Adjusting biaxial strain in the (0001) plane to bring Ga2TeSe (P6_3mc) to a target band gap

Target for Ga2TeSe (P6_3mc): a band gap of 0.68 eV, within 0.02 eV. I vary the biaxial strain in the (0001) plane and calculate each setting with r2SCAN+D3(BJ) in GPAW 26.7.0. I can only run the calculations at -1.6, -0.8, 0, +0.8 and +1.6 %.

Starting point: 0 %, giving 0.92 eV. That is too high, and one run does not tell me which way to move, so I try +0.8 % next. It gives 0.79 eV. Drawing a straight line through the last two results, I expect the target near +1.48 %. I run the closest setting, +1.6 %, and get 0.68 eV. Close enough to 0.68 eV. I stop the search after three runs.